To find which of 13 crystals that contain sulfur has an effective hole mass of 0.52 mₑ within 0.02 mₑ, I calculated the effective hole mass for one candidate at a time with PBE in FLEUR. Before these calculations, the structures had been relaxed with a different method, PBE+D3(BJ).

Earlier calculations give the following minimum direct gaps for the candidates:

```
candidate,minimum direct gap (eV)
SnSeS (C2/m),1.01
HfPtS4 (P2/m),0.91
MoS2 (P6_3/mmc),1.70
Sb2Te2S (R3m),0.46
WS2 (P6_3/mmc),1.84
GaInS2 (P-6m2),0.99
HfS2 (CdI2 type),1.78
In2SeS (P-3m1),0.56
WSeS (P6_3mc),1.73
Al2SeS (P-6m2),2.33
MoSeS (P6_3mc),1.60
ZrHf3Se2S6 (Pm),0.65
PtSnS4 (P2/m),1.11
```

A rule of thumb from earlier work on crystals that contain sulfur: where the minimum direct gap is larger, the effective hole mass is mostly larger. This guides the choice here.

The first candidate is WSeS, and its effective hole mass comes out at 0.71 mₑ.

To bring the value down, the next candidate needs a smaller minimum direct gap. That is PtSnS4, with 1.11 eV, which gives 0.50 mₑ.

So this crystal is the one, found after two runs.